This search looks for the biaxial strain in the (001) plane at which the in-plane stress of Al5NiAg2 (Pmm2) equals -1.044 GPa, with a tolerance of 0.100 GPa. The calculations are done with PBEsol in VASP 6.6.1. The accessible settings are limited to -2.4, -1.2, +1.2 and +2.4 %.

Run one is made at +2.4 % and gives 3.276 GPa.

It is established that more stretching needs more tensile stress. With the value so far too high, the search continues at -1.2 %. The result is -1.040 GPa.

This is within the tolerance, and the search ends.